Which of 15 crystals of space group Cmmm has a maximum zone-centre phonon frequency without LO shift of 525.8 cm⁻¹, to within 20.0 cm⁻¹? We calculate the maximum zone-centre phonon frequency without LO shift with SevenNet-l3i5 in SevenNet 0.13.0, one candidate at a time.

Before any calculation, we already know the mean atomic mass of each candidate, as listed below.

| candidate | mean atomic mass (u) |
|---|---|
| CoWMoB2 | 72 |
| MoTe2O9 | 41 |
| ZrTa2NbN4 | 75 |
| LuYMgGe2 | 87 |
| NbV2W3 | 124 |
| Zr2VWO8 | 45 |
| TaBiN2Cl2 | 81 |
| HfTi2MoO8 | 42 |
| TaSbO4 | 61 |
| Ge4TeSe3 | 82 |
| Al2CuIr | 77 |
| Ba3CaSi8 | 56 |
| Ga4TeSeO4 | 55 |
| AlCoCu2 | 53 |
| ZrHf3Se8 | 105 |

To choose the next candidate, we use a trend seen in earlier results for crystals of space group Cmmm: where the mean atomic mass is higher, the maximum zone-centre phonon frequency without LO shift is mostly lower.

1. We begin with NbV2W3, for which the calculation gives 288.9 cm⁻¹.
2. We fall short of the target, so the next candidate is ZrHf3Se8, with a lower mean atomic mass of 105 u. Its result is 218.0 cm⁻¹.
3. Contrary to the rule of thumb, ZrHf3Se8 took us further from the target. The mean atomic mass is evidently not the only factor, so we carry on. We fall short of the target, so the next candidate is ZrTa2NbN4, with a lower mean atomic mass of 75 u. Its result is 521.1 cm⁻¹.

That is close enough to the target of 525.8 cm⁻¹, so this crystal is our answer.